The density of Zr3GeO8 (Immm) depends on the strain along [010] under uniaxial stress. Which strain along [010] under uniaxial stress gives 5.44 g/cm³, within 0.01 g/cm³? PBE calculations in VASP are used to find out. Runs are available only at -2, -1, 0, +1 and +2 %.

At 0 %, the first run gives 5.35 g/cm³.

So far the value is too low. The search moves to -1 % because stretching a crystal usually lowers its density. Result: 5.39 g/cm³.

By a straight line through the last two results, the target lies near -2.3 %. So the next run is at -2 %. It gives 5.43 g/cm³.

The run at -2 % gives 5.43 g/cm³, which meets the target. Total: three runs.